The search concerned MoP (WC type): at which pressure would its lattice parameter a be 3.16 Å, within 0.01 Å? It was carried out with PBE in VASP. No settings other than 0, 4, 8 and 16 GPa could be used for the runs.

The value obtained in the first run, at 0 GPa, was 3.24 Å. The value obtained so far was too high. Since pressure usually shortens the lattice parameters, the next run used 4 GPa, which gave 3.22 Å. A straight line through the two most recent runs met the target at roughly 16.0 GPa. Since 16 GPa was the nearest available setting, it was taken next. It gave 3.16 Å. Since the value was within the tolerance, the search concluded, having required three runs in all.